Looking through crystals of three elements for a wanted minimum direct gap

Search over 10 crystals of three elements for a minimum direct gap of 1.72 eV, to within 0.10 eV. Calculations: mBJ in VASP 6.6.1, one crystal at a time. Geometries: taken from a prior relaxation with r2SCAN.

Candidates with their known mean atomic mass:

```
candidate,mean atomic mass (u)
ScPdP (half-Heusler),60.78
Sc4AlN5 (Immm),27.68
MgHg2O3 (P3m1),78.91
In2SbAs (P-4m2),106.58
LiAlO2 (I-42d),16.48
Pb8TeSe7 (C2/m),146.12
Cd4TeSe3 (P3m1),101.77
Na4HgSb2 (R-3m),76.58
ScPdSb (half-Heusler),91.05
LiZnP (half-Heusler),34.43
```

Earlier results for crystals of three elements show that those with a higher mean atomic mass mostly have a smaller minimum direct gap. Used this to choose the next candidate.

Started with In2SbAs. Its minimum direct gap comes out at 0.19 eV. Since the last result is too low, tried Na4HgSb2 (a lower mean atomic mass, 76.58 u) and got 1.71 eV. This crystal meets the target of 1.72 eV. Search ended after two runs.